At which pressure does the band gap of Rb2AgPO4 (P2_1/m) reach 2.95 eV, within 0.02 eV? This was determined by r2SCAN calculations in VASP 6.6.1. The geometries were taken from an earlier relaxation performed with PBEsol. Only the following settings can be computed: 0, 3, 6 and 9 GPa.

At 9 GPa, the initial calculation yields 3.21 eV. The value from the first run, taken at an end of the range, was too high. Since the search cannot go further in that direction, it proceeds to 6 GPa, where the value is 3.09 eV. A straight line through the last two runs reaches the target at about 2.5 GPa. The nearest available setting, 3 GPa, gives 2.95 eV. This agrees with the target of 2.95 eV within the tolerance, and the search ends after three runs.